This part of the report searches for the pressure that gives AlRu (CsCl type) a Debye temperature of 532.9 K, within 2.0 K, based on calculations with PBEsol in VASP. Only the settings 0, 3, 6 and 12 GPa were available for the runs.

The search begins at 6 GPa, where the result is 553.3 K. The result is above the target, but with only one run it is not clear in which direction to change the setting, so I ran a second calculation at 0 GPa, giving 533.5 K. This is close enough to the target of 532.9 K, so the search ended after two runs.